**Tuning the density of Na2PdC2 (P-3m1) by pressure**

The question is at which pressure the density of Na2PdC2 (P-3m1) reaches 3.921 g/cm³, within 0.030 g/cm³. I answer it with r2SCAN calculations in VASP. My calculations are restricted to the settings 0, 2.5, 5 and 10 GPa, so I cannot evaluate any value in between.

I begin with a run at 2.5 GPa and obtain 3.486 g/cm³. So far the value is too low. It is known that pressure raises the density. I therefore choose 5 GPa as the next setting and obtain 3.659 g/cm³. A straight line through the last two runs reaches the target at about 8.8 GPa. The nearest available setting is 10 GPa, which gives 3.941 g/cm³. That meets the target of 3.921 g/cm³ within the tolerance, and the search ends after three runs.